How the pressure sets the mean nearest-neighbour distance of ZnPb2F6 (I4/mmm)

We look for the pressure that brings the mean nearest-neighbour distance of ZnPb2F6 (I4/mmm) to 2.175 Å, with a tolerance of 0.002 Å. The calculations use r2SCAN+rVV10 as implemented in the unnamed code. Runs are only possible at the following settings: 0, 2.5, 5 and 7.5 GPa.

The search begins at 0 GPa, with a result of 2.202 Å.

So far the value is too high. Since pressure usually brings the atoms closer together, the next run moves to the side that this points to, with 2.5 GPa, and gives 2.188 Å.

A linear estimate from the last two results puts the target near 4.8 GPa. We therefore run at 5 GPa, the closest available setting, and obtain 2.176 Å.

With the result inside the tolerance around the target of 2.175 Å, the search is complete.